Among 12 crystals that contain strontium, I looked for one with an elastic constant C11 of 304 GPa, within 10 GPa. I calculated the elastic constant C11 with PBE in VASP 6.6.1, one candidate at a time.

Each candidate's formation energy is known from earlier calculations and is given in the following table.

| candidate | formation energy (eV/atom) |
|---|---|
| Sr2ScNbO6 (P4/mmm) | −3.0864 |
| SrCa3S (Pm-3m) | −0.6956 |
| SrLi4S2Br2 (P4/mmm) | −1.5498 |
| Sr2HfTiO6 (P4mm) | −3.2640 |
| SrLi2MgP2O8 (P-3) | −2.6517 |
| SrHfAl2O6 (P4/mmm) | −2.9151 |
| SrLi4Se2Br2 (P4/mmm) | −1.4910 |
| SrTaO3 (cubic perovskite) | −2.8688 |
| SrCdF4 (P4/mmm) | −3.0389 |
| SrMg (CsCl type) | −0.0568 |
| SrGa2Pd2 (I4/mmm) | −0.6970 |
| SrAlCdSi2 (P3m1) | −0.1303 |

I chose candidates using a trend from earlier results for crystals that contain strontium. Within this group, a higher formation energy is mostly accompanied by a lower elastic constant C11. The search began with SrAlCdSi2, which gave an elastic constant C11 of 88 GPa. To bring the value up, I turned to a crystal with a lower formation energy. That was SrLi2MgP2O8, at −2.6517 eV/atom, which gave 167 GPa. Too low. I picked Sr2ScNbO6 next, with a lower formation energy of −3.0864 eV/atom, and obtained 309 GPa. That matches the target of 304 GPa within the tolerance, which makes this crystal the one sought. The search took three runs.